At which biaxial strain in the (100) plane does the volume per atom of HfNbC2 (P4/mmm) come to 11.49 Å³, within 0.03 Å³? We settle this by calculations with PET-MAD-S 1.6 in UPET 0.3.1. Calculations are available only at the following settings: -1.6, -0.8, 0, +0.8 and +1.6 %.

The first run, at 0 %, gives 11.76 Å³. With the result too high, we can rely on a simple physical fact: stretching a crystal usually gives it more volume. The setting that this suggests next is -0.8 %, and it gives 11.62 Å³. From a linear estimate based on the last two runs, the target should be reached near -1.54 %. The closest setting we can use is -1.6 %, and it yields 11.49 Å³. This is within the tolerance, so -1.6 %, with 11.49 Å³, answers the question after three runs.